We want the band gap of YSc6InN8 (Cmmm) to equal 0.437 eV, within 0.004 eV. The setting we vary is the biaxial strain in the (001) plane. Each run is a PBE calculation in VASP. Only the following settings can be chosen for a run: 0, +1.5, +3 and +4.5 %.

The first run is at 0 %. It gives 0.446 eV. The first run sat at one end of the range of settings, and its result came out too high. That leaves settings on one side only. The next run, at +1.5 %, gives 0.425 eV. Between 0 % and +1.5 % there are no more settings to try. The target of 0.437 eV sits between their two results. Both results fall outside the tolerance. We report 0 % as the closest, with 0.446 eV. A straight line through both results meets the target near +0.6 %.